Which of 15 crystals that contain oxygen has a Young's modulus of 47 GPa, within 6 GPa? The Young's modulus is calculated for one candidate at a time with rVV10 in the unnamed plane-wave code. From earlier calculations, the candidates have the following formation energies.

| candidate | formation energy (eV/atom) |
|---|---|
| CO2 (Pa-3) | -1.447 |
| Te2H3C4NO (P-1) | -0.010 |
| CSO (R3m) | -0.656 |
| H3Se2C4NO (P-1) | -0.099 |
| AlGa2InO6 (Cm) | -2.103 |
| Ba2TiSnO6 (P4/mmm) | -2.859 |
| Ag2C2SN2O (Pm) | -0.043 |
| NiPtO4 (P-3m1) | -0.654 |
| TeCO (R3m) | -0.185 |
| SeCO (R3m) | -0.394 |
| GeSnO2 (P4/nmm) | -1.311 |
| NiO (rock salt) | -0.696 |
| PdPtTe4O10 (P-1) | -0.905 |
| BaSnO2 (P4mm) | -2.092 |
| W3MoO8 (P-6m2) | -2.017 |

For crystals that contain oxygen, earlier results indicate that the Young's modulus mostly falls as the formation energy rises: a higher formation energy usually means a lower Young's modulus. This informs the selection. The first calculation, of CSO, yields 11 GPa. Too low, so the search turns to a lower formation energy, choosing GeSnO2 (-1.311 eV/atom), which gives 52 GPa. This crystal is therefore the one sought, and the search ends.